## Which biaxial strain in the (001) plane gives ZrHfO4 (P-4m2) the wanted band gap

To find the biaxial strain in the (001) plane at which the band gap of ZrHfO4 (P-4m2) is 6.12 eV, within 0.03 eV, I ran a series of calculations with G0W0@LDA in ABINIT 10.8.3. For the structures, I took the ones previously relaxed with LDA. Bear in mind that the calculations can be set up at 0, +0.8, +1.6 and +2.4 % and at no other settings.

The first setting was +2.4 %, with a result of 5.59 eV. Since the starting run sat at the extreme end of the range and its result was already too low, the search could only move the other way. I tried +0.8 % next and got 5.97 eV. On a straight line through the previous two points the target falls at about +0.17 %. Taking the nearest setting, 0 %, gave 6.11 eV. Since this lies within the tolerance, the search was complete after three runs.